Among 13 crystals that contain arsenic, one with a longitudinal speed of sound of 4.031 km/s, within 0.100 km/s, is wanted. The calculations are done with PBEsol in GPAW 26.7.0, candidate by candidate.

Earlier calculations give the volume per atom for every candidate, as shown in the following table.

| candidate | volume per atom (Å³) |
|---|---|
| In3AgAs2Te2 (P-4m2) | 30.4 |
| Ga5BAs6 (P3m1) | 21.5 |
| AlGaSbAs (I2_12_12_1) | 25.7 |
| In3SbAsP (Imm2) | 29.0 |
| Al8SbAs7 (Pmm2) | 23.7 |
| Al2In2As3P (Amm2) | 24.6 |
| In3AsP2 (I-4m2) | 26.2 |
| K4AgAuAs2 (C2/m) | 28.7 |
| Al3AsP2 (P3m1) | 21.3 |
| In2AsP (P3m1) | 26.7 |
| AlGa2As3 (I-4m2) | 23.0 |
| Al4As3P (P3m1) | 22.3 |
| Sc4As3P (Pm-3m) | 19.4 |

For crystals that contain arsenic, a larger volume per atom has mostly gone together with a lower longitudinal speed of sound in earlier results, and this helps us decide which candidate to try. A first calculation for Al4As3P gives 6.152 km/s. That is too high. Moving to a larger volume per atom, we take In3SbAsP, whose volume per atom is 29.0 Å³. Its result is 4.039 km/s. The search ends here, as this crystal matches what we were looking for.